We ask at which pressure the lattice parameter a of TiW2MoSe8 (Pmm2) reaches 3.3412 Å within 0.0009 Å, and answer this with rev-vdW-DF2 calculations in CP2K. We compute this quantity only at 0, 0.5, 1 and 1.5 GPa.

Starting at 0 GPa, we obtain a value of 3.3477 Å. The value so far is too high. Since pressure usually shortens the lattice parameters, the next run uses 1 GPa, which gives 3.3353 Å. A straight line through the last two runs reaches the target at about 0.52 GPa. The nearest available setting, 0.5 GPa, gives 3.3418 Å. With this value inside the tolerance around the target of 3.3412 Å, the search concludes.